The search covers 9 crystals that contain tantalum. Target: a density of states near the Fermi level of 1.115 states/eV per atom, tolerance 0.030 states/eV per atom. Each candidate is calculated separately with PBE in Elk 10.4.9. The crystal structures were relaxed beforehand with a different method, PBEsol.

The mean atomic mass of each candidate is already known and is listed below.

```
candidate           mean atomic mass (u)
HfTaCo4Ge4 (Cmmm)                   88.6
Ta2MoN3 (P-6)                       83.3
TiTaW2 (Pmmm)                      149.1
TaMo5 (P2/m)                       110.1
TiTa2Si6 (C222)                     64.3
TaAs (wurtzite)                    127.9
TiTaAl2 (I4/mmm)                    70.7
Ta3SiGe4 (P-43m)                   107.7
TaAs (zinc blende)                 127.9
```

Among crystals that contain tantalum, mean atomic mass and density of states near the Fermi level mostly rise together in earlier results: a higher mean atomic mass goes with a higher density of states near the Fermi level. The search uses this. Candidate 1: Ta2MoN3. Result: 0.421 states/eV per atom. Since the value falls short of the target, TiTaW2 is chosen next for its higher mean atomic mass of 149.1 u. Result: 1.213 states/eV per atom. The result is above the target, so the next candidate has a lower mean atomic mass: TaAs (wurtzite), at 127.9 u. It gives 1.095 states/eV per atom. This is the crystal sought, and the search ends.